## Finding the biaxial strain in the (001) plane that gives Si5Sn (I-4m2) a chosen volume per atom

We want the biaxial strain in the (001) plane at which Si5Sn (I-4m2) has a volume per atom of 21.8 Å³, give or take 0.1 Å³, and find it with PBEsol in GPAW. The runs are restricted to -3, -1.5, 0, +1.5 and +3 %. No other settings can be used.

We start at 0 %, which gives 22.2 Å³.

The value so far is too high. Since stretching a crystal usually gives it more volume, the next run moves to −1.5 %, which gives 21.8 Å³. The result lies within the tolerance, which ends the search after two runs.